This search goes through 15 crystals that contain phosphorus, calculating one volume per atom at a time with PBEsol in ABINIT, until one comes within 0.700 Å³ of 27.347 Å³. Here are the candidates with their mean atomic mass, which is known in advance.

```
candidate	structure	mean atomic mass (u)
V4P2O	P-6m2	40.24
Al5Sb2P3	R3m	47.14
Ga2SbP	I-42d	73.05
BP	WC type	20.89
Al2AsP	Pmm2	39.96
In4BiSbP2	Pmm2	106.50
GaInAsP	Pmn2_1	72.61
AlGa2AsP2	I-4m2	50.55
Ca3PF3	Pm-3m	29.74
TaNbP2	P-6m2	83.95
In6As5P	P3m1	91.21
GaIn4Sb2P3	Imm2	86.54
Al3P2N	Imm2	26.15
AlGa3SbAs2P	Pm	67.34
B3P2N	Imm2	18.06
```

In earlier results for crystals that contain phosphorus, the mean atomic mass and the volume per atom mostly rise together, so a higher mean atomic mass points to a larger volume per atom. This guides the choice.

The first candidate is In4BiSbP2, with a volume per atom of 30.502 Å³. Since the result is above the target, we look for a lower mean atomic mass. In6As5P, at 91.21 u, gives 27.764 Å³. Since this is close enough to 27.347 Å³, we have found the crystal and stop here after two runs.